# Tuning the minimum optical phonon frequency of Co (hcp) through the shear strain between [1-100] and [0001]

The aim is to find the shear strain between [1-100] and [0001] at which Co (hcp) has a minimum optical phonon frequency of 164.08 cm⁻¹, to within 0.70 cm⁻¹. The runs use PBEsol in the unnamed plane-wave code. The available settings are 0, +1.5, +3 and +4.5 %, and no others.

A first run at +3 % comes out at 157.39 cm⁻¹. That is too low. One run alone does not tell which way to go, so the next is at +4.5 %. It gives 150.59 cm⁻¹.

Drawing a straight line through the last two results gives roughly +1.5 %. The nearest setting we can use is +1.5 %, and it gives 161.82 cm⁻¹. That was the right way, though not far enough. A run further on, at 0 %, gives 163.60 cm⁻¹. Close enough to the target of 164.08 cm⁻¹. The search ends after four runs.